Finding the biaxial strain in the (100) plane for a set volume per atom in In3TeSeS (Cm)

At which biaxial strain in the (100) plane does the volume per atom of In3TeSeS (Cm) come to 30.243 Å³, within 0.070 Å³? Calculations with PET-MAD-S 1.6+D3(BJ) in UPET 0.3.1 answer this. Only the settings -1, 0, +1 and +2 % are available for this search.

The initial setting is 0 %, and the result is 30.671 Å³.

The current value is too high. It is known that stretching a crystal usually gives it more volume. This points the search to -1 %, and the run there gives 30.247 Å³. This result is close enough to 30.243 Å³, and the search ends after two runs.